## Crystals that contain manganese: screening by maximum atomic spin moment

The aim is to find which of 15 crystals that contain manganese has a maximum atomic spin moment of 2.19 μB, within 0.09 μB. The maximum atomic spin moment is calculated for one candidate at a time with PBE in CP2K. The table below lists the density of states near the Fermi level of each candidate as obtained in earlier calculations.

```
candidate       structure  DOS within 0.2 eV of the Fermi level (states/eV per atom)
Mn3Al3IrSn          P-6m2                                                       0.76
Mn2Sn            P6_3/mmc                                                       0.62
MnFe2CoPd2           P2/m                                                       0.81
Mn2PdPt            P4/mmm                                                       0.51
MnPtSb       half-Heusler                                                       0.35
MnGaNiPt            F-43m                                                       0.63
Mn2NiAuPb2            R3m                                                       0.49
MnCuPd2              Pmmm                                                       0.37
Mn2Ag3Pd3            I4mm                                                       0.34
Mn2Cd2Te3Se          P3m1                                                       0.25
K2MnAuCl6           P-3m1                                                       0.47
MnFe3              P4/mmm                                                       1.03
MnAuP               P-62m                                                       0.73
MnPd                 C2/m                                                       0.43
Mn6AlSn             P-6m2                                                       1.01
```

Among crystals that contain manganese, earlier calculations indicate that those with a higher density of states near the Fermi level generally have a smaller maximum atomic spin moment, and the selection was made on this basis. The first calculation, for Mn2Sn, yields a maximum atomic spin moment of 3.52 μB. The value exceeds the target. The next candidate therefore has a higher density of states near the Fermi level: Mn6AlSn, at 1.01 states/eV per atom, which gives 2.25 μB. Mn6AlSn meets the target with 2.25 μB, after two runs.